At which pressure does the volume per atom of MnBr2 (C2/m) reach 22.8 Å³? We allow a tolerance of 0.2 Å³ and find the answer with rev-vdW-DF2 calculations in VASP 6.6.1. Before we look for an answer, keep in mind that calculations can only be run at a fixed set of settings, namely 0, 1.5, 3 and 4.5 GPa.

We begin at 0 GPa. This first run gives 26.2 Å³. The value so far is too high. We know that pressure lowers the volume per atom, so the next setting should lie on the side this points to. We try 1.5 GPa, which gives 24.7 Å³. If we draw a straight line through the last two results, it meets the target at roughly 3.4 GPa. We take the closest available setting, 3 GPa, and get 23.7 Å³. The last two runs define a straight line, and that line reaches the target near 4.3 GPa. The closest setting on offer is 4.5 GPa. It gives 22.9 Å³. Because this is within the tolerance, the search is finished after four runs.